Dependence of the density of CaO (rock salt) on the pressure

For CaO (rock salt), the pressure is varied until the calculated density equals 3.811 g/cm³ within 0.020 g/cm³. All runs use PBEsol in Quantum ESPRESSO. Calculations are available only at the settings 0, 5, 10, 15 and 20 GPa.

The first run, at 20 GPa, gives 3.912 g/cm³. At this stage the value was too high. It is known that pressure raises the density. The search therefore turned to 10 GPa, and the result was 3.698 g/cm³. A linear estimate from the last two results places the target near 15.3 GPa. The closest setting that can be used is 15 GPa, and it yields 3.810 g/cm³. The result falls within the tolerance, which ends the search after three runs.